This memo tracks a search: for LaAl3Au (I4mm), what pressure brings the density to 7.0 g/cm³ within 0.1 g/cm³? Each run uses MACE-MPA-0 in MACE. We can run the calculations at 0, 1.5, 3 and 6 GPa and at no other settings.

Starting point: 0 GPa, which gives 6.6 g/cm³.

So far the result is too low. We know that pressure raises the density, so that points to 1.5 GPa as the next setting. It gives 6.7 g/cm³.

The straight line through the two most recent runs hits the target around 6.0 GPa. At 6 GPa, the nearest available setting, we get 7.0 g/cm³.

The search ends here, since this is within the tolerance. Total: three runs.